The task is to find, among 8 crystals that contain platinum, a crystal whose density of states near the Fermi level is 1.360 states/eV per atom within 0.040 states/eV per atom. Calculations with r2SCAN in Quantum ESPRESSO 7.5 treat one candidate after another. All structures were taken after a relaxation with PBEsol. Each candidate's mean atomic mass is already available, as listed here.

```
candidate,mean atomic mass (u)
NiPdPtRu (Pmmm),115.3
FePdPt2 (Pmmm),138.1
NiCu5AgPt (Pmm2),84.9
CoNi2PtB4 (Pm),51.8
NiPtIr2 (P3m1),159.6
Ni2Pt (CdI2 type),104.2
PdPt3 (Cu3Au type),172.9
TiAl2Pt3 (P-3m1),114.5
```

Earlier results for crystals that contain platinum show that those with a higher mean atomic mass mostly have a higher density of states near the Fermi level. This guides the choice among the candidates.

1. The calculation for PdPt3, the first candidate, gives 1.691 states/eV per atom.
2. The last value is too high. A lower mean atomic mass points to FePdPt2, at 138.1 u, which gives 0.633 states/eV per atom.
3. A straight line through the last two results puts the target at a mean atomic mass of about 162.0 u. Of the remaining candidates, NiPtIr2 comes nearest, with 159.6 u, and it gives 1.362 states/eV per atom.

The search stops here, since this crystal meets the requirement. It took three runs.